**Screening films that contain manganese for a target surface energy**

This search looked for a crystal among 11 films that contain manganese whose surface energy was 1.183 J/m² to within 0.040 J/m². Each candidate was calculated separately with MACE-MPA-0 in MACE.

Earlier calculations had already given mean nearest-neighbour distance for every candidate. These values are listed below.

| candidate | crystal structure | film | mean nearest-neighbour distance (Å) |
|---|---|---|---|
| MnInNi2(110) | Heusler | 4.3 Å | 2.517 |
| VMn2Al(110) | Heusler | 4.1 Å | 2.444 |
| Na2MnCl4(010) | Pbam | 6.0 Å | 2.562 |
| MnBe3(111) | Cu3Au type | 5.6 Å | 2.189 |
| Mn2CoNiP2(100) | Pmn2_1 | 5.1 Å | 2.264 |
| Mn2Co2SiGe(11-20) | P-6m2 | 7.9 Å | 2.395 |
| MnCoPd2(110) | Pmmm | 6.7 Å | 2.613 |
| VMnB2(010) | Amm2 | 9.0 Å | 1.959 |
| TiVMnCo(110) | P4mm | 8.2 Å | 2.414 |
| MnPt3(111) | Cu3Au type | 8.9 Å | 2.746 |
| Mn2CoGe(110) | F-43m | 6.0 Å | 2.456 |

The choice was guided by earlier results for films that contain manganese: in most of them, a larger mean nearest-neighbour distance came with a lower surface energy.

1. Starting with VMnB2(010), the result was 3.363 J/m².
2. Since the last result exceeded the target, Na2MnCl4(010) was tried next, as its mean nearest-neighbour distance of 2.562 Å was larger. It gave 0.254 J/m².
3. A straight line through the last two results gave about 2.382 Å for the mean nearest-neighbour distance at the target. The candidate left closest to this was Mn2Co2SiGe(11-20), at 2.395 Å, and it gave 1.776 J/m².
4. The last two results, joined by a straight line, suggested a mean nearest-neighbour distance of about 2.460 Å. The next run was therefore for Mn2CoGe(110), at 2.456 Å, and gave 1.688 J/m².
5. Being too high, the value called for a crystal with a larger mean nearest-neighbour distance. MnInNi2(110), at 2.517 Å, was chosen and gave 1.182 J/m².

The tolerance was met with this crystal, and the search ended.